## Search over strain along [100] under uniaxial stress for a target volume per atom in Zn3SeS2 (Cc)

This section determines the strain along [100] under uniaxial stress at which Zn3SeS2 (Cc) has a volume per atom of 19.62 Å³, within 0.01 Å³, using LDA in VASP 6.6.1. Runs are restricted to -2.4, -1.6, -0.8 and 0 %, and no intermediate settings can be computed.

Starting at -1.6 %, the calculation yields 19.50 Å³. It is known that stretching a crystal usually gives it more volume. As the current value is too low, the next setting is -0.8 %, and it gives 19.56 Å³. A straight line through the last two runs reaches the target at about 0.00 %. The nearest available setting is 0 %, which gives 19.62 Å³. With this, the search is complete after three runs.